**Finding the biaxial strain in the (10-10) plane that gives GaInO3 (R32) a chosen mean nearest-neighbour distance**

Our task is to find the biaxial strain in the (10-10) plane for which the mean nearest-neighbour distance of GaInO3 (R32) comes to 2.058 Å, allowing a deviation of 0.002 Å. The calculations are done with PBE in VASP 6.6.1. The calculations can only be run at the following settings: -2.25, -1.5, -0.75 and 0 %.

The first run, at -1.5 %, gives 2.035 Å.

The result so far is too low. Since stretching a crystal usually moves its atoms apart, the next setting should lie on the side that corrects this, so we ran 0 %, which gave 2.057 Å.

The value is within the tolerance, which completes the search after two runs.